Sought is the strain along [001] under uniaxial stress at which Nb2VN3 (Cm) has a volume per atom of 10.370 Å³, within 0.004 Å³. Calculations with CHGNet 0.3.0 in the chgnet package are used. Only 0, +1, +2 and +3 % are supported as settings for new runs.

The first run, at 0 %, gives 10.323 Å³. It is known that stretching a crystal usually gives it more volume. With the current value too low, +1 % was therefore chosen next, and 10.350 Å³ was obtained. From a straight line through the last two results, the target is expected at about +1.7 %. The run at +2 %, the nearest possible, gives 10.370 Å³. Since the target is reached within the tolerance, the search is complete.